The shear strain between [11-20] and [1-100] is to be found at which Mg3Cd3Te5Se (P3m1) has a minimum direct gap of 0.93 eV, within 0.01 eV. Calculations are done with PBEsol+D3(BJ) in GPAW 26.7.0. Prior to these calculations, all structures had been relaxed with PBE. No settings other than 0, +1.5, +3 and +4.5 % are available for runs.

A first run at 0 % gives 1.03 eV.

The result from the first run, made at one end of the settings, is too high. The search is thus confined to one side, and +1.5 % follows. The value obtained is 1.00 eV.

A linear estimate from the last two runs puts the target near +5.0 %. The closest setting available is +4.5 %, which gives 0.93 eV.

This is close enough to the target. The search was completed in three runs.